## Finding the right pressure for a chosen lattice parameter a in Ba2HgB2O6 (R-3m)

Calculations with PBE, run in GPAW, are used here to find the pressure that brings the lattice parameter a of Ba2HgB2O6 (R-3m) to 5.4475 Å within 0.0030 Å. Runs are possible at 0, 2.5, 5 and 7.5 GPa, and at no other settings.

A first calculation is made at 0 GPa. It returns 5.5129 Å. The result so far is too high, and physics points the way: pressure usually shortens the lattice parameters. Moving accordingly to 5 GPa gives 5.4672 Å. The last two points, joined by a straight line, suggest about 7.2 GPa. Taking the nearest setting, 7.5 GPa, the result is 5.4492 Å. This lands close enough to the target of 5.4475 Å, and the search stops there.